# Search for the biaxial strain in the (001) plane that sets the density of W3MoSi7Ge (Cm)

Using r2SCAN in VASP, runs at several settings of the biaxial strain in the (001) plane are made until the density of W3MoSi7Ge (Cm) lies within 0.030 g/cm³ of 8.940 g/cm³. The available settings are limited to 0, +1.2, +2.4 and +3.6 %.

The first run, at +3.6 %, gives 8.785 g/cm³. So far the value is too low. The next setting, +1.2 %, is chosen on the side indicated by the fact that stretching a crystal usually lowers its density, and it gives 9.130 g/cm³.

A straight line through the two latest runs meets the target at roughly +2.5 %. The next run is therefore at +2.4 %, the nearest available setting, giving 8.955 g/cm³. This run is within the tolerance, and the search concludes after three runs.